# Looking among crystals of space group Cmmm for a set transverse speed of sound

A transverse speed of sound of 2.8 km/s, to within 0.1 km/s, is wanted from among 12 crystals of space group Cmmm. The transverse speed of sound is worked out in SIESTA 5.4.2 with PBEsol, one crystal at a time.

The table lists the mean nearest-neighbour distance for each candidate, taken from earlier calculations.

```
candidate    mean nearest-neighbour distance (Å)
TaCr                                       2.588
HfSnO4                                     2.080
Ta2S5                                      2.366
AlW                                        2.688
AuPd3                                      2.774
YTaO4                                      2.020
NbAl                                       2.803
Cs2Pb2I3Br3                                3.173
SnSiO4                                     1.847
TaAl                                       2.801
AgPd3                                      2.747
ZnPd3                                      2.685
```

In earlier results for crystals of space group Cmmm, the transverse speed of sound was mostly lower where the mean nearest-neighbour distance was larger. This rule, limited to crystals of space group Cmmm, informs the selection. The first candidate is HfSnO4, with a transverse speed of sound of 3.4 km/s. Since the value is too high, Ta2S5 is chosen for its larger mean nearest-neighbour distance of 2.366 Å. Its result is 2.8 km/s. This is the crystal that was looked for, so the search ends here.